In search of the right biaxial strain in the (111) plane: the mean nearest-neighbour distance of CeN (rock salt)

Calculations with r2SCAN, performed in GPAW 26.7.0, are used to locate the biaxial strain in the (111) plane at which CeN (rock salt) has a mean nearest-neighbour distance of 2.5246 Å, within 0.0010 Å. Within this study, a crystal can be computed at -1, -0.5, 0, +0.5 and +1 % only.

The first run, at 0 %, gives 2.5190 Å. It is well established that stretching a crystal usually moves its atoms apart. As the current result was too low, the setting +0.5 % was the sensible next choice, and it returned 2.5240 Å. The value is acceptably close to 2.5246 Å, and no further runs are required.